At which pressure does the lattice parameter c of Ta5Ge3Sn3C5 (P3m1) come to 29.423 Å, within 0.020 Å? I settle this with rev-vdW-DF2 calculations in VASP. The protocol allows runs at 0, 2, 4 and 8 GPa and at no other settings.

The first run, at 0 GPa, gives 29.579 Å. So far the value is too high. It is known that pressure usually shortens the lattice parameters. I therefore choose 2 GPa as the next setting and obtain 29.422 Å. This is within the tolerance, so I stop here. An interpolation between the runs puts exactly 29.423 Å at roughly 1.99 GPa.